### Search for a target bulk modulus among crystals that contain thallium

Among 9 crystals that contain thallium, a crystal is sought whose bulk modulus equals 36 GPa, within 1 GPa. Each candidate is calculated in turn with LDA in GPAW 26.7.0.

Known from earlier calculations, the mean nearest-neighbour distance of the candidates is as follows.

| candidate | structure | mean nearest-neighbour distance (Å) |
|---|---|---|
| AlTlAsP | P3m1 | 2.469 |
| GaTlSe2 | I4/mcm | 2.611 |
| LiTlGe | half-Heusler | 2.743 |
| InTlSe2 | I4/mcm | 2.780 |
| GaTlAsP | R3m | 2.428 |
| AlTlSe2 | I4/mcm | 2.585 |
| Tl2TeCl6 | Fm-3m | 2.712 |
| CaTlCl3 | cubic perovskite | 2.804 |
| NaTlF4 | R-3m | 2.196 |

For crystals that contain thallium, earlier results indicate that the bulk modulus is mostly lower where the mean nearest-neighbour distance is larger. This trend guides the choice.

For the first candidate, GaTlAsP, the bulk modulus comes out as 67 GPa. This is too high, so a crystal with a larger mean nearest-neighbour distance comes next: CaTlCl3, whose mean nearest-neighbour distance is 2.804 Å. It gives 35 GPa. That crystal meets the target of 36 GPa, and the search stops here.